Worked example: finding the biaxial strain in the (100) plane at which FeNiW2O8 (P2) reaches a chosen mean nearest-neighbour distance

We want the biaxial strain in the (100) plane that brings the mean nearest-neighbour distance of FeNiW2O8 (P2) to 1.882 Å, with a tolerance of 0.001 Å. To find it, we run calculations with PBEsol in VASP at several settings. Keep in mind that results can be obtained for -3.6, -2.4, -1.2 and 0 % only, so those are the settings we can check.

As a starting point we take 0 %, which gives 1.889 Å.

With the result too high, we use a piece of physics: stretching a crystal usually moves its atoms apart. That puts the next setting at −2.4 %, and the calculation gives 1.882 Å.

This meets the target of 1.882 Å within the tolerance, which took two runs in all.